# Log: screening crystals of space group I-42d that contain antimony by Young's modulus

Using PET-OMAD-S in UPET 0.3.1, I compute the Young's modulus of one candidate after another among 8 crystals of space group I-42d that contain antimony until one is at 59.98 GPa to within 2.00 GPa. From earlier calculations I already have the formation energy of each candidate:

| candidate | formation energy (eV/atom) |
|---|---|
| ZnSnSb2 | -0.0214 |
| ZnGeSb2 | 0.0235 |
| ZnSiSb2 | 0.0463 |
| GaAlSb2 | -0.1183 |
| InAlSb2 | -0.0949 |
| BSi2Sb | 0.1116 |
| GaInSb2 | -0.0952 |
| CuSbN2 | 0.4897 |

For crystals of space group I-42d that contain antimony, earlier results suggest that when the formation energy is higher, the Young's modulus is mostly higher as well. That guides my next pick.

Starting with ZnSiSb2, I get a Young's modulus of 76.02 GPa. That is too high, so next is a crystal with a lower formation energy: InAlSb2, at -0.0949 eV/atom. It gives 60.13 GPa. That matches 59.98 GPa within tolerance, so I have my crystal.